## Which of the crystals that contain silver has the wanted minimum direct gap

Which of 14 crystals that contain silver has a minimum direct gap of 0.7 eV, within 0.1 eV? We calculate the minimum direct gap one candidate at a time with PBEsol in ABINIT. Earlier calculations provide the following values of formation energy for the candidates.

| candidate | structure | formation energy (eV/atom) |
|---|---|---|
| AgH2ClO | Cmcm | -0.77 |
| KAgCl2 | Cm | -1.11 |
| Li3AgH8N4 | I-4 | -0.42 |
| K3Cr2AgO8 | P-3m1 | -1.82 |
| Cu3AgO2 | R-3m | -0.32 |
| YAgO2 | P6_3/mmc | -2.31 |
| LiAgH2 | R-3m | -0.07 |
| LiAgF2 | Cm | -1.87 |
| GaAgTe2 | I-42d | -0.22 |
| Cs2YAgCl6 | P4/mmm | -1.88 |
| TaNbAg2O6 | R-3 | -1.96 |
| Al2CuAgSe4 | I-4 | -0.58 |
| Cu2AgBr3 | I-4m2 | -0.34 |
| NaNb2AgO6 | R3 | -2.23 |

Among crystals that contain silver, formation energy and minimum direct gap mostly move in opposite directions: a higher formation energy tends to mean a smaller minimum direct gap. This guides our choice. The search begins with LiAgH2. The result is 0.2 eV. Since the result is too low, the next candidate has a lower formation energy: Al2CuAgSe4, at -0.58 eV/atom, giving 0.9 eV. A line through the last two points suggests a formation energy of roughly -0.43 eV/atom. Among those left, Li3AgH8N4 is closest at -0.42 eV/atom and gives 2.1 eV. For Li3AgH8N4, the value moved away from the target. The formation energy does not explain everything, so we keep searching. Since the result is too high, the next candidate has a higher formation energy: GaAgTe2, at -0.22 eV/atom, giving 0.3 eV. The linear estimate is a formation energy of about -0.26 eV/atom. The closest remaining candidate is Cu3AgO2, at -0.32 eV/atom, which gives 0.8 eV. This is the crystal we wanted. We stop here.